The aim is to find the share of Hg replaced by Cd at which the lattice parameter c of ZnHgS2 (Cm) reaches 6.576 Å, within 0.002 Å. Calculations with PET-OMat-S in UPET 0.3.1 are used to answer this. Calculations are available only at the settings 0, 33.3, 66.7 and 100 %.

The search begins at 0 %, where the result is 6.608 Å. First run: extreme setting, value too high. Only the settings on one side remain, so 33.3 % comes next. Result: 6.592 Å. From the last two runs, a linear estimate puts the target at roughly 67 %. At 66.7 %, the nearest setting available, the result is 6.576 Å. The result falls within the tolerance, which ends the search after three runs.